Which of 15 films with (110) faces that contain phosphorus has a band gap of 1.100 eV, within 0.060 eV? Runs with PBE in VASP 6.6.1 test one candidate at a time.

Known values of mean nearest-neighbour distance from earlier calculations are given in the table for each candidate.

```
candidate,crystal structure,film,mean nearest-neighbour distance (Å)
LiZnP(110),–,"14 Å, Li at the surface",2.4535
In3As2P(110),–,"13 Å, P at the surface",2.6225
ScPO4(110),I4_1/amd,4.7 Å,1.6520
TaP(110),I4_1md,8.3 Å,2.4817
NbP(110),I4_1md,5.9 Å,2.4683
SrCa2BiP(110),P4/mmm,9.2 Å,2.9276
Li5Zn7In2P7(110),–,"14 Å, In at the surface",2.4928
BP(110),zinc blende,9.6 Å,1.9328
In3B2P5(110),–,"10 Å, B at the surface",2.3818
ZnSiP2(110),I-42d,17.2 Å,2.2774
MgSnP2(110),I-42d,4.2 Å,2.4460
AlP(110),zinc blende,13.5 Å,2.3605
Ga3Sb2P(110),–,"13 Å, P at the surface",2.5544
LuScP2(110),P4/mmm,8.2 Å,2.6686
Ga2InP3(110),Cmc2_1,11.7 Å,2.3813
```

Guide for the search: in earlier results for films with (110) faces that contain phosphorus, the band gap is mostly smaller where the mean nearest-neighbour distance is larger.

First candidate: Ga2InP3(110). Its band gap comes out at 1.495 eV. Above the target. Next candidate: Li5Zn7In2P7(110), with a larger mean nearest-neighbour distance of 2.4928 Å. Result: 0.826 eV. A straight line through the last two results puts the target at a mean nearest-neighbour distance of about 2.4471 Å. Of the candidates left, MgSnP2(110) comes nearest with 2.4460 Å, and it gives 1.547 eV. Too high. So the next candidate has a larger mean nearest-neighbour distance. This is TaP(110), at 2.4817 Å. Result: 0.000 eV. The last result is too low, so the search moves to a smaller mean nearest-neighbour distance. LiZnP(110) (2.4535 Å) gives 1.132 eV. This crystal meets the target. The search is complete.